# Mean nearest-neighbour distance of LaSb (rock salt) as a function of share of Sb replaced by As

The aim is to set the share of Sb replaced by As so that LaSb (rock salt) reaches a mean nearest-neighbour distance of 3.2136 Å, to within 0.0090 Å. Calculations with PET-OMAD-S in UPET are used for this. Calculations can be run at 0, 25, 50, 75 and 100 %, and at no other setting.

A first calculation at 0 % gives 3.2441 Å. Starting at an extreme setting gave a value that was too high. Only one direction is now open. The next run uses 50 % and returns 3.1566 Å.

A linear estimate from the last two points puts the target near 17 %. We run at 25 %, the closest setting on offer, and get 3.2090 Å. This meets the target of 3.2136 Å. We stop here.